We searched for the pressure that brings the lattice parameter a of MnFeNi3Pd3 (Pmmm) to 3.682 Å within 0.002 Å, calculating each setting with CHGNet 0.3.0 in the chgnet package. The available runs are restricted to 0, 1.5, 3 and 4.5 GPa, and intermediate settings were not computed.

At 3 GPa, the starting point, the result is 3.659 Å. The value so far is too low, and since pressure usually shortens the lattice parameters, the next run moved to 0 GPa, which gave 3.682 Å. The result falls within the tolerance, so no further runs are needed. In total the search took two runs.